The strain normal to the plane of Ga3InTe4 (P3m1) is to reach 1.3 %, within 0.1 %, by a suitable choice of biaxial strain in the (0001) plane. Calculations with LDA in SIESTA find it. The available settings are limited to -2, -1, +1 and +2 %.

Start at +2 %: the result is -1.4 %. So far the result is too low, and a crystal that is stretched in a plane usually gets thinner across it. This points to +1 %, which gives -0.7 %. By a straight line through the last two runs, the target lies at about -1.9 %. Running -2 %, the closest available, yields 1.3 %. This lies within the tolerance, so the search ends after three runs.